For ZrGeO4 (P-4m2), the pressure that gives a minimum direct gap of 1.17 eV, within 0.01 eV, is sought with LDA calculations in SIESTA. The structures used here were relaxed with PBEsol in advance. Runs can be made at 0, 3, 6 and 12 GPa and at no other settings.

At 0 GPa, the result is 0.93 eV. The first run used the extreme setting and gave a value that is too low, so only settings on one side remain. The next is 3 GPa, which gives 1.00 eV. A straight line through the last two runs reaches the target at about 10.3 GPa. The nearest available setting, 12 GPa, gives 1.17 eV. That is close enough to 1.17 eV, within tolerance, so no further run is made.